### Pd (fcc): setting the volume per atom by means of biaxial strain in the (110) plane

The question addressed here is which biaxial strain in the (110) plane gives Pd (fcc) a volume per atom of 14.273 Å³, with a tolerance of 0.010 Å³. The answer is obtained from PET-OMAD-S calculations in UPET. Calculations are available only at the following settings: -3, -2, -1 and 0 %.

At 0 %, the starting point, the calculation returns 14.536 Å³. At this stage the result is too high. It is known that stretching a crystal usually gives it more volume. The search therefore moves to -1 %, where the calculated value is 14.441 Å³. Fitting a straight line to the two most recent runs gives an estimate of about -2.8 %. The nearest setting that can be used is -3 %, where the result is 14.270 Å³. This result is within the tolerance, and the search ends after three runs.